## Picking out one of the crystals of space group I4/mmm by its formation energy

Using VASP 6.6.1 with LDA, I went through 14 crystals of space group I4/mmm one at a time to find one with a formation energy of -0.400 eV/atom, within 0.080 eV/atom.

For each candidate, the volume per atom from earlier calculations is as follows.

```
candidate      volume per atom (Å³)
ZrV4N5                         9.12
Ru8W                          13.39
Ba4Sc2TaNbO12                 13.58
Al4CuW                        17.15
YAl3N4                        10.00
LiAg3                         15.34
ZrTa2C3                       11.32
Al4CuMo                       17.02
In4Ag3                        19.88
NbAl3                         15.36
Ni8W                          10.55
Ge3TeS2                       21.07
Sc3Al2N5                       9.97
Si2Sn                         18.68
```

Past results on crystals of space group I4/mmm point one way. A larger volume per atom usually comes with a higher formation energy, and that helps decide what to try.

1. Ge3TeS2 goes first and comes out at -0.178 eV/atom.
2. That's too high, so next is a crystal with a smaller volume per atom: In4Ag3, at 19.88 Å³. It gives 0.003 eV/atom.
3. With In4Ag3, the result moved off target despite its volume per atom. The search goes on. We continue with Si2Sn, whose volume per atom is smaller at 18.68 Å³, because the last result is too high. This yields 0.324 eV/atom.
4. Against the rule of thumb, Si2Sn moved away from the target. Volume per atom is a guide, not the whole story. The next candidate, NbAl3, has a smaller volume per atom of 15.36 Å³ and gives -0.449 eV/atom.

This crystal fits the target of -0.400 eV/atom. The search ends here.